Picking, from crystals that contain germanium, a crystal with a chosen band gap

The task is to find, among 9 crystals that contain germanium, a crystal whose band gap is 1.5 eV within 0.2 eV. Each candidate is computed in turn with mBJ in VASP 6.6.1. The crystal structures used here had previously been relaxed with PBEsol. The table gives the known mean atomic mass of the candidates.

<table>
<tr><th>candidate</th><th>structure</th><th>mean atomic mass (u)</th></tr>
<tr><td>ZrGeO4</td><td>Pmn2_1</td><td>37.98</td></tr>
<tr><td>Mg2Ge2N3Cl3</td><td>R3</td><td>34.22</td></tr>
<tr><td>Na2MgGeO4</td><td>C2/m</td><td>25.86</td></tr>
<tr><td>MgGeAs2</td><td>Pna2_1</td><td>61.69</td></tr>
<tr><td>HfTiGe2O6</td><td>I4mm</td><td>46.76</td></tr>
<tr><td>Ge5Sn2Te7</td><td>C2/m</td><td>106.70</td></tr>
<tr><td>Mg3ZnSiGeO8</td><td>P3m1</td><td>26.21</td></tr>
<tr><td>Si5Ge</td><td>I-4m2</td><td>35.51</td></tr>
<tr><td>ScNbGe2O8</td><td>I-4m2</td><td>34.26</td></tr>
</table>

Here we rely on earlier results for crystals that contain germanium, in which a higher mean atomic mass mostly goes together with a smaller band gap.

For Ge5Sn2Te7, the first candidate, the result is 0.0 eV.

To bring the value up, the next candidate has a lower mean atomic mass: MgGeAs2 (61.69 u). It returns 1.6 eV.

That result matches the target of 1.5 eV, and the search stops after two runs.